### Screening crystals of space group R3m for a target estimated Vickers hardness

This brief records a search among 12 crystals of space group R3m for an estimated Vickers hardness of 5.69 GPa (tolerance 0.10 GPa). Each candidate is calculated in turn with MACE at the MACE-MPA-0+D3(BJ) level. Previous calculations give the following volumes per atom for the candidates.

```
candidate	volume per atom (Å³)
AlGaIn3As5	26.2
Al5As3P2	21.7
Al2AsP	21.4
Al4SbAsP2	22.5
AlGaIn3N5	13.7
Ga2AsP	21.5
In2AsP	27.2
Al3GaSbAs3	24.1
GaInSb2	31.7
Ga3BP4	17.9
Al3In2As3P2	23.7
In5Sb2AsP2	29.8
```

The selection is guided by a trend seen in earlier results for crystals of space group R3m: those with a larger volume per atom tend to have a lower estimated Vickers hardness.

1. The first result, for Al3GaSbAs3, is 4.72 GPa.
2. Since the value falls short of the target, the next candidate has a smaller volume per atom. This is Al2AsP (21.4 Å³), which yields 5.76 GPa.

With this result inside the tolerance, the crystal is identified and the search stops.